### Finding the pressure that gives Li8HfO6 (R-3) a chosen band gap

At what pressure does the band gap of Li8HfO6 (R-3) reach 5.761 eV, to within 0.010 eV? We answer this with calculations using PBE in CP2K. The atomic positions and cell shapes come from an earlier relaxation with PBEsol. The choice is restricted to 0, 3, 6, 9 and 12 GPa, since these are the only settings at which a run can be made.

Our first calculation is made at 0 GPa. It gives 5.606 eV. An extreme setting was used first, and it produced a value below what we want. The search can only go one way from there. The next run, with 6 GPa, gives 5.714 eV. A straight line through the last two runs reaches the target at about 8.6 GPa. The nearest setting available is 9 GPa, which gives 5.758 eV. This is within the tolerance, and the search ends here after three runs.